Finding a crystal with the wanted band gap among crystals that contain sodium

Among 11 crystals that contain sodium, we look for one with a band gap of 4.128 eV, to within 0.100 eV. Each candidate is calculated in turn, with optB88-vdW in SIESTA 5.4.2. We start from known values. Earlier calculations give the following formation energies:

```
candidate      structure  formation energy (eV/atom)
Na6ZnSn2            C2/m                       -0.21
NaLiAl2S4         C222_1                       -1.47
NaZnGe            P4/nmm                       -0.18
NaLi2Bi3S6          C2/m                       -0.98
Na2Zn             I4/mcm                        0.00
NaSrP       half-Heusler                       -0.96
NaMgGe            P4/nmm                       -0.22
Na2AuSb             Cmcm                       -0.48
NaSrAs      half-Heusler                       -1.01
NaLiAl2O4         C222_1                       -2.91
NaLiAl2Se4        C222_1                       -1.16
```

For crystals that contain sodium, earlier results suggest a simple rule: a higher formation energy mostly means a smaller band gap. We follow it here.

We begin with NaMgGe, which gives 0.000 eV. That is too low, so next we take a crystal with a lower formation energy: NaLiAl2S4, whose formation energy is -1.47 eV/atom. It gives 3.427 eV. Since the result is below the target, we pick NaLiAl2O4, with a lower formation energy of -2.91 eV/atom. Result: 4.098 eV. That does it: NaLiAl2O4 gives 4.098 eV, within tolerance, after three runs.